### Tuning the density of Ge5PbC2 (P3m1) by pressure

We want to find the pressure at which Ge5PbC2 (P3m1) has a density of 6.659 g/cm³, within 0.007 g/cm³. The runs are done with rev-vdW-DF2, using VASP. We should keep in mind that runs can only be made at the following settings: 0, 0.5, 1 and 1.5 GPa.

At 0 GPa, the starting point, the result is 6.525 g/cm³. The value so far is too low. Since pressure raises the density, the next setting should lie on the side this indicates, and so we take 0.5 GPa, which gives 6.571 g/cm³. From a linear estimate based on the last two runs, the target should lie near 1.46 GPa. The run at 1.5 GPa, as close as the settings allow, gives 6.660 g/cm³. This is within the tolerance, and the search is complete after three runs.

For reference, all of these runs are collected here in the order they were carried out.

\begin{tabular}{lr}
\hline
pressure (GPa) & density (g/cm³) \\
\hline
0 & 6.525 \\
0.5 & 6.571 \\
1.5 & 6.660 \\
\hline
\end{tabular}